For Al2Ga2InSb5 (Cm), the aim is to find the share of Sb replaced by As at which the lattice parameter c comes to 10.42 Å, within 0.04 Å, using SevenNet-l3i5 calculations in SevenNet 0.13.0. Only the settings 0, 20, 60, 80 and 100 % were available for the runs.

At 0 %, the first run yields 10.89 Å. A value that is too high at an end of the range leaves just one direction to go. So the search moves to 60 %. This run gives 10.40 Å. This is within the tolerance, so the search ends here.